The task is to find, among 12 crystals that contain germanium, one with a minimum direct gap of 3.20 eV to within 0.10 eV. I run PBEsol in VASP for one candidate after another.

For each candidate, the mean nearest-neighbour distance from earlier calculations is:

```
candidate         structure  mean nearest-neighbour distance (Å)
Ge2SiN4              spinel                               1.8532
HfSi2GeO8              C2/m                               1.8265
CaGeO3                  R-3                               1.9682
TiGeN2O                  Cm                               1.8030
Ge3PbO8                C2/m                               1.9184
BeGeN2                I-42d                               1.7915
GeSnTeS                 R3m                               2.7906
CsGeBr3    cubic perovskite                               2.9582
HfSiGeN4         I2_12_12_1                               1.8087
HfGe2SnO6              P4/m                               2.1214
ZrHfGe2O6              Pmm2                               2.0455
Ge4SnC                 P2_1                               2.1819
```

The choice follows what earlier results show for crystals that contain germanium, namely that the minimum direct gap tends to fall as the mean nearest-neighbour distance rises.

My first run is for ZrHfGe2O6, and the result is 1.90 eV. That is too low, so I take a crystal with a smaller mean nearest-neighbour distance next: BeGeN2, whose mean nearest-neighbour distance is 1.7915 Å. It gives 3.17 eV. This crystal meets the target, and I end the search.